At which strain along [1-100] under uniaxial stress does the mean nearest-neighbour distance of GaN (wurtzite) come to 1.934 Å, within 0.001 Å? This is determined by calculations with Tersoff in LAMMPS 22 Jul 2025. Only -2.4, -1.2, 0, +1.2 and +2.4 % are available as settings for the runs.

A first run at +2.4 % gives a value of 1.950 Å.

Status: the value is too high. It is known that stretching a crystal usually moves its atoms apart. Setting 0 % lies on the side this indicates, and its result is 1.948 Å.

The value moved toward the target without reaching it. A run further on, at -1.2 %, yields 1.941 Å.

By a linear estimate the target lies at about -2.4 %. The nearest setting, -2.4 %, is run next and gives 1.934 Å.

This agrees with the target within tolerance, which ends the search.